We seek the pressure that brings the band gap of BaCaTi2O6 (P4/mmm) to 1.846 eV. The tolerance is 0.005 eV. Calculations use PBE in VASP 6.6.1. Calculations are available only at 0, 4, 8 and 12 GPa.

Run one uses 0 GPa and gives 1.804 eV. The search began at an end of the available settings. That result falls short of the target. The next candidate is 4 GPa, on the only side left. It yields 1.847 eV. The target is reached at 4 GPa, with 1.847 eV. In total, we made two runs.